## Pressure required for a given lattice parameter b of Ba2ZrTiO6 (Pmm2)

Target: lattice parameter b of Ba2ZrTiO6 (Pmm2) equal to 8.05 Å ± 0.01 Å, varying the pressure. Method: PBEsol, run in VASP. Runs can be performed at 0, 2, 4 and 6 GPa, and at no other setting.

A first calculation at 0 GPa returns 8.11 Å. The setting 2 GPa is chosen next, since the value so far is too high and pressure usually shortens the lattice parameters. The calculation at 2 GPa gives 8.08 Å.

Assuming a straight line through the last two results, the target lies near 4.0 GPa. The run is made at the closest available setting, 4 GPa, and gives 8.05 Å. The result lies within the tolerance, so the search ends here.